## Finding the biaxial strain in the (100) plane that gives AlGa2N3 (Cm) the wanted mean nearest-neighbour distance

We're searching for the biaxial strain in the (100) plane that gives AlGa2N3 (Cm) a mean nearest-neighbour distance of 1.904 Å, plus or minus 0.002 Å, by running PBE in VASP at several settings. Runs exist for -4.5, -3, -1.5 and 0 %. Those are the only settings we can pick from.

We start at 0 % and get 1.931 Å. The value so far is too high. We know that stretching a crystal usually moves its atoms apart, so the next setting should lie on the side that corrects this. That points to −3 %, which gives 1.904 Å. That is within the tolerance, so the search ends here, after two runs.